Screening crystals that contain tellurium for a specified transverse speed of sound

Among 10 crystals that contain tellurium, one with a transverse speed of sound of 3.90 km/s, within 0.10 km/s, was to be found. Candidates were calculated one at a time with MACE-MPA-0+D3(BJ) in MACE.

Listed below is the volume per atom of each candidate, taken from earlier calculations.

| candidate | structure | volume per atom (Å³) |
|---|---|---|
| ZrSiTe | P4/nmm | 20.36 |
| ZnCdHg2Te4 | Pmm2 | 33.43 |
| AlGaCu2Te2Se2 | C2 | 24.23 |
| Cd3Te3O10 | P2_1 | 14.80 |
| K2LaAlTe4 | C2/m | 33.44 |
| Te3SeO12 | P-1 | 11.60 |
| AlCd2AgTe4 | I-42m | 32.60 |
| Li2SnTeO6 | R3 | 10.49 |
| Hg3TeS2 | C2 | 26.20 |
| SbAsTe2Se | R3m | 27.83 |

The candidates were chosen with the help of earlier results for crystals that contain tellurium, in which a larger volume per atom mostly goes together with a lower transverse speed of sound.

First, K2LaAlTe4 was calculated, with a result of 1.89 km/s. Too low, so the search moved to a smaller volume per atom, choosing Cd3Te3O10 at 14.80 Å³. It gave 1.91 km/s. To bring the result up, Li2SnTeO6 was taken next, as its volume per atom of 10.49 Å³ is smaller. It gave 3.89 km/s. This agrees with the target of 3.90 km/s within the tolerance, and the search was concluded with this crystal. In total, three runs were made.